Crystals that contain vanadium: locating a crystal with a prescribed elastic constant C44

From 13 crystals that contain vanadium, a crystal with an elastic constant C44 of 164.93 GPa, within 6.00 GPa, was sought. Each candidate was calculated individually with r2SCAN in the unnamed code. Previously calculated values of the formation energy for the candidates are summarised below.

```
candidate,structure,formation energy (eV/atom)
ZrVWC2,R3m,-0.47
Ta3VN4,P-6m2,-1.30
Ta2V2Si4As3P,I4mm,-0.50
TaVMoP3,P3m1,-0.85
VPt3,Cu3Au type,-0.52
VAg3,P4/mmm,0.15
VAu3,P4/mmm,-0.14
VW3N4,P-6m2,-0.49
ZrVC2,P-6m2,-0.47
VFeBi,half-Heusler,0.34
TaNbV2C4,P4/mmm,-0.59
V2FeW,Heusler,0.03
VAgO3,Fd-3m,-1.69
```

Candidates were selected using the trend found earlier for crystals that contain vanadium: a higher formation energy mostly came with a lower elastic constant C44. The first candidate was V2FeW, for which the elastic constant C44 came out as 97.98 GPa. The result was too low, so a crystal with a lower formation energy was chosen next: VPt3, with a formation energy of -0.52 eV/atom. It gave 143.19 GPa. A straight line through the last two results placed the target at a formation energy of about -0.78 eV/atom. Of the remaining candidates, TaVMoP3 came closest (-0.85 eV/atom) and gave 189.22 GPa. Fitting a straight line to the last two points gave a formation energy of roughly -0.68 eV/atom for the target. The candidate nearest to this, TaNbV2C4 (-0.59 eV/atom), gave 187.87 GPa. No further candidate was calculated. Taken together, the results and the search rule indicated formation energy between -0.59 eV/atom and -0.52 eV/atom for the wanted crystal, yet no untried candidate had a value there. Of all the results, that of VPt3 came closest, with 143.19 GPa.